Adjusting biaxial strain in its plane in WS2 (single layer) until the minimum direct gap matches the target

I am searching for the biaxial strain in its plane that brings the minimum direct gap of WS2 (single layer) to 1.97 eV, within 0.02 eV. Each run is an r2SCAN calculation in VASP. For this, I am restricted to runs at -0.8, 0, +0.8 and +1.6 %.

At 0 % the result is 1.92 eV.

That is too low, and one run does not tell me which way to go, so I made a second run at +0.8 %. It gives 1.81 eV.

The last step went the wrong way, so I went to −0.8 %, on the other side. It gives 2.04 eV.

The search ends here. 1.97 eV lies between what −0.8 % and 0 % give, and there is nothing available between them. Both results are outside tolerance. Closest: 0 %, 1.92 eV. Linear estimate for the target: about −0.33 %.